For ZnCdO2 (P3m1), the share of Cd replaced by Mg is varied until the calculated lattice parameter c equals 5.4312 Å within 0.0200 Å. All runs use MACE-MPA-0 in MACE. Calculations are available only at the settings 0, 25, 50, 75 and 100 %.

The first run, at 75 %, gives 5.3250 Å. This is too low. A single run does not show which way the setting should move, so a second run is made at 25 %. It gives 5.5477 Å. A linear estimate from the last two results places the target near 51 %. The closest setting that can be used is 50 %, and it yields 5.4225 Å. This is close enough to the target of 5.4312 Å, and the search stops.